The task is to find which of 8 crystals that contain tin has an effective electron mass of 0.315 mₑ, within 0.004 mₑ. The effective electron mass is calculated for one candidate at a time, with PBEsol in VASP 6.6.1. Before these calculations, the structures had been relaxed with r2SCAN. For each candidate, the minimum direct gap is known from previous calculations. The table collects these values.

```
candidate,minimum direct gap (eV)
HfAl2SnO6 (P4/mmm),2.2
ZrSnO3 (P4mm),2.1
Sr3Sn2O7 (I4/mmm),2.7
Ge2SnTe2Se (P3m1),0.5
Ba4CaSn5O15 (P4/mmm),1.5
Ba2TiSnO6 (Pmm2),2.5
SiGe2SnO8 (Imm2),1.8
BaSrHfSnO6 (Pmmm),3.5
```

Among crystals that contain tin, a larger minimum direct gap mostly goes with a larger effective electron mass. Earlier results show this. The choice of candidate follows from it. The opening candidate is Ba2TiSnO6, with a result of 0.355 mₑ. That is too high. The next candidate has a smaller minimum direct gap. It is ZrSnO3, with a minimum direct gap of 2.1 eV. It gives 0.347 mₑ. A straight line through the last two results puts the target at a minimum direct gap of about 0.5 eV. Of the remaining candidates, Ge2SnTe2Se comes nearest, at 0.5 eV. It gives 0.314 mₑ. The match is found. The search ends here, after three runs.